This search aimed to find the thickness of a film with (0001) faces that brings the band gap of AlGaO3 (R-3) to 3.58 eV, within 0.02 eV. All runs used PBE in Quantum ESPRESSO. Only the settings 4.5, 8.9, 13.4 and 17.9 Å were available for the runs.

Starting at 13.4 Å, we obtained 3.52 eV. The value fell short of the target. To find the direction, we added a run at 8.9 Å and obtained 3.48 eV. The step had gone in the wrong direction, so we tried 17.9 Å on the other side. The result was 3.57 eV. The value was within the tolerance, so we stopped after three runs.

All runs described above are listed below in the order in which they were made.

```json
[
  {"thickness (Å)": 13.4, "band gap (eV)": 3.52},
  {"thickness (Å)": 8.9, "band gap (eV)": 3.48},
  {"thickness (Å)": 17.9, "band gap (eV)": 3.57}
]
```